I looked for the strain along [001] under uniaxial stress at which Y2ZrO5 (Pnma) has a volume per atom of 14.067 Å³, allowing 0.010 Å³ either way, using PBEsol in VASP. Runs are possible only at the following settings: 0, +1, +2 and +3 %.

A first run at 0 % gave a value of 13.999 Å³.

With the result too low, I relied on the fact that stretching a crystal usually gives it more volume. That points towards +1 %, which gave 14.064 Å³. As this is within the tolerance, no further runs were needed. The search took two runs in total.